### Picking a candidate from crystals of space group P3m1 with a given longitudinal speed of sound

The question is which of 14 crystals of space group P3m1 has a longitudinal speed of sound of 3.27 km/s, within 0.10 km/s. The longitudinal speed of sound is calculated with PET-OMAD-S in UPET, one candidate at a time.

The volume per atom of every candidate is available from previous calculations, listed below.

```
candidate    volume per atom (Å³)
SiGe                        21.27
Ga3SbAsP                    23.61
TaWMoAs3                    16.20
AlGa2Sb2As                  26.67
Hg2TeS                      29.87
Zr2Si4Ge3C3                 17.41
ZnCd2Te3                    32.13
Al3SbAs2                    24.87
Zr2TaC2N                    11.82
Cu2AgIr                     13.51
In3AsPN                     22.75
InAg2Au                     18.15
TaMoN                       12.55
AlIn3N4                     14.23
```

Among crystals of space group P3m1, a larger volume per atom has mostly gone together with a lower longitudinal speed of sound in earlier results, and we can use that to pick candidates.

First up is AlGa2Sb2As, with a longitudinal speed of sound of 4.27 km/s. To bring the value down, the next candidate needs a larger volume per atom. That is ZnCd2Te3, with 32.13 Å³, which gives 3.35 km/s. ZnCd2Te3 gives 3.35 km/s, which meets the target of 3.27 km/s, in two runs.